Using PBEsol in Quantum ESPRESSO 7.5, I searched for the biaxial strain in the (001) plane at which BiCl3 (ReO3 type) has a band gap of 1.111 eV, to within 0.010 eV. The available runs cover -2, -1, 0, +1 and +2 % and nothing in between.

At 0 % the result is 1.052 eV. The result lies below the target. I do not yet know which way to go, so I try +1 %, which gives 1.081 eV. The linear estimate from the last two points is +2.0 %. I take +2 % as the nearest available setting. It gives 1.106 eV. That is within the tolerance, so I ended the search here after three runs.

For reference, here are all the runs from this entry, in the order they were made.

| strain (%) | band gap (eV) |
|---|---|
| 0 | 1.052 |
| 1 | 1.081 |
| 2 | 1.106 |